Going through crystals of space group R-3m to hit a chosen degree of spin polarisation near the Fermi level

We're looking among 9 crystals of space group R-3m for one with a degree of spin polarisation near the Fermi level of 36.0 %, to within 2.0 %. We work through them one by one, using PBE in FLEUR MaX-R8.1. For the structures, we started from ones relaxed with LDA. What we do know up front is the mean atomic mass of every candidate:

| candidate | mean atomic mass (u) |
|---|---|
| NaSmS2 | 59 |
| Sm2YZn4Cd | 95 |
| TaCrC2 | 64 |
| CoPt | 127 |
| NiPd | 83 |
| NiPt | 127 |
| MnW3 | 152 |
| FeW3 | 152 |
| CoNiPt2Si2 | 94 |

For crystals of space group R-3m, a higher mean atomic mass has mostly gone with a lower degree of spin polarisation near the Fermi level in earlier results, so that's a useful guide here.

We begin with CoNiPt2Si2 and get a degree of spin polarisation near the Fermi level of 52.3 %. Since the result is above the target, we pick CoPt with its higher mean atomic mass of 127 u. That gives 62.8 %. So CoPt took us further from the target, even though mean atomic mass said otherwise. Mean atomic mass is only a rough guide, and the search continues. Since the result is above the target, we pick MnW3 with its higher mean atomic mass of 152 u. That gives 36.2 %. This crystal fits, and the search ends after three runs.